Our question: which of 10 sheets that contain hafnium has a minimum direct gap of 0.54 eV, within 0.05 eV? We calculate the minimum direct gap for one candidate at a time, with PBE+D3(BJ) in VASP. From earlier calculations, we have the following values of mean nearest-neighbour distance.

| candidate | form | mean nearest-neighbour distance (Å) |
|---|---|---|
| Hf2IBrN2 | turned 180°, I over Hf | 2.415 |
| ZrHf2TiS8 | 2 layers | 2.493 |
| LiHf2CuSe5 | single layer | 2.556 |
| HfIN | 2 layers | 2.443 |
| ZrHfTeO3 | 2 layers | 2.176 |
| ZrHfSe6 | single layer | 2.558 |
| HfPt3Se8 | single layer | 2.536 |
| ZrHfI2N2 | 3 layers | 2.450 |
| HfPt2Se5S | single layer | 2.510 |
| HfTi3N4Cl4 | single layer | 2.160 |

Here a rule from sheets that contain hafnium helps. As the mean nearest-neighbour distance goes up, the minimum direct gap mostly goes down in these crystals. We choose accordingly.

1. The first candidate is ZrHfTeO3. Its minimum direct gap comes out at 1.34 eV.
2. Too high, so the next pick has a larger mean nearest-neighbour distance. That is Hf2IBrN2, at 2.415 Å, and it comes out at 1.86 eV.
3. This is a setback. Hf2IBrN2 took us away from the target, against the rule of thumb. The mean nearest-neighbour distance alone does not decide the result. We go on. Since the value exceeds the target, the next candidate should have a larger mean nearest-neighbour distance. This is ZrHfSe6, at 2.558 Å, which yields 0.52 eV.

So this is the crystal that matches the target of 0.54 eV. The search ends.